Target: a pressure of -0.3 GPa (tolerance 0.5 GPa) for P (diamond), adjusted through the volume per atom. Method: RPBE, VASP 6.6.1. The computed settings are restricted to 18.715, 21.267, 22.118 and 22.969 Å³.

At 22.969 Å³, the first calculation yields -3.0 GPa. Because a smaller volume means a higher pressure and the present value is too low, setting 22.118 Å³ was taken next. It gave -1.7 GPa. From a straight line through the previous two runs, the target is expected at about 21.20 Å³. The next run was therefore made at 21.267 Å³ and gives -0.2 GPa. The deviation from the target of -0.3 GPa is within the tolerance, and the search ends after three runs.

The complete set of runs, in the order performed, is given in the following table.

\begin{tabular}{lr}
\hline
volume per atom (Å³) & pressure (GPa) \\
\hline
22.969 & -3.0 \\
22.118 & -1.7 \\
21.267 & -0.2 \\
\hline
\end{tabular}